Selection of a crystal with a prescribed effective electron mass from crystals of space group Cm

The question considered is which of 9 crystals of space group Cm reaches an effective electron mass of 0.070 mₑ, with a tolerance of 0.005 mₑ. The effective electron mass is computed candidate by candidate, with PBE+D3 in SIESTA 5.4.2. Structural relaxation was carried out separately, with PBE, before the properties were computed.

The table below lists, for each candidate, the band gap obtained in earlier calculations.

| candidate | band gap (eV) |
|---|---|
| ZnCdHgS3 | 0.8 |
| AlGaIn2Se6 | 0.5 |
| AlGaInAs3 | 0.4 |
| Al3GaIn2N6 | 1.5 |
| AlGaIn2S6 | 1.2 |
| Zn3Al2GaIn3O12 | 1.6 |
| Zn2Cd3TeSe4 | 0.7 |
| MgZn5O6 | 1.3 |
| Zn3AlGa2In3O12 | 1.4 |

Earlier results for crystals of space group Cm show that those with a larger band gap mostly have a larger effective electron mass. This guides the choice of the next candidate.

The search starts with Al3GaIn2N6, which gives 0.186 mₑ. The value is above the target. Next comes a crystal with a smaller band gap: Zn2Cd3TeSe4, at 0.7 eV. Its result is 0.069 mₑ. With this result the target of 0.070 mₑ is met within the tolerance, and this crystal is therefore the answer.